I ask which of 11 crystals of four elements has an effective hole mass of 1.563 mₑ, within 0.090 mₑ, and calculate the effective hole mass one candidate at a time with PBEsol in VASP. For the crystal structures, I relied on a prior relaxation performed with PBE.

The table gives the minimum direct gap of every candidate, as obtained in earlier calculations.

| candidate | structure | minimum direct gap (eV) |
|---|---|---|
| Mg4Cu4AsP3 | P-43m | 0.46 |
| Mg2GeSnO6 | R3 | 3.03 |
| MgZnSi2O6 | R3 | 4.36 |
| Sc2AlGaO6 | R3 | 4.40 |
| Li4CuAgSb2 | R3m | 0.38 |
| Cs2Au2Br5F | Fmm2 | 1.05 |
| CdPbSeS | R3m | 0.82 |
| CaZnPt3O8 | R3m | 1.36 |
| MgV2SiO8 | Amm2 | 0.78 |
| Al2GeSnO6 | R3 | 1.89 |
| TiSi2SnO8 | Cmmm | 1.73 |

Earlier results for crystals of four elements show that those with a larger minimum direct gap mostly have a larger effective hole mass. I use this trend to guide the choice of the next candidate.

I begin with Mg4Cu4AsP3 and find an effective hole mass of 0.154 mₑ. The result falls short of the target. I therefore choose Al2GeSnO6, whose minimum direct gap is larger at 1.89 eV, and obtain 1.843 mₑ. From a linear estimate based on the last two results, I expect the target near a minimum direct gap of 1.65 eV. The nearest remaining candidate is TiSi2SnO8, at 1.73 eV, which yields 1.521 mₑ. This crystal matches the target of 1.563 mₑ within the tolerance, so it is the one I was looking for. The search took three runs.